A target Young's modulus among crystals that contain molybdenum

Let's search 9 crystals that contain molybdenum for one whose Young's modulus comes to 303.7 GPa, within 6.0 GPa, calculating one candidate at a time with PET-MAD-S 1.6 in UPET 0.3.1. We can write down the formation energy for each candidate, since earlier calculations already give it:

\begin{tabular}{lrr}
\hline
candidate & structure & formation energy (eV/atom) \\
\hline
TaWMo4P6 & Pmm2 & -0.6850 \\
HfNbMo2N4 & P2/m & -0.9639 \\
HfMo2N3 & Cm & -0.8992 \\
TaW2Mo3 & Pm & -0.0458 \\
Al3Mo4 & P6/mmm & -0.1293 \\
Nb3AlPtMo3 & Pmm2 & -0.3139 \\
WMoSi3Ge & Pm & -0.2732 \\
TaW2Mo & Pmmm & -0.0911 \\
TaNbMo2 & P2/m & -0.0672 \\
\hline
\end{tabular}

Because earlier results for crystals that contain molybdenum show a higher formation energy mostly paired with a lower Young's modulus, the formation energy guides which candidate to try.

Our first calculation is for HfNbMo2N4, which comes to 445.8 GPa. That is too high, so a crystal with a higher formation energy comes next: WMoSi3Ge, with a formation energy of −0.2732 eV/atom. It gives 389.8 GPa. The result exceeds the target, and the search turns to a higher formation energy. The choice is TaW2Mo3, at −0.0458 eV/atom, which yields 256.9 GPa. Drawing a straight line through these two points, the target falls near a formation energy of −0.1259 eV/atom. Closest among the remaining crystals is Al3Mo4 (−0.1293 eV/atom), which gives 305.2 GPa. This is the crystal that meets 303.7 GPa, and we stop.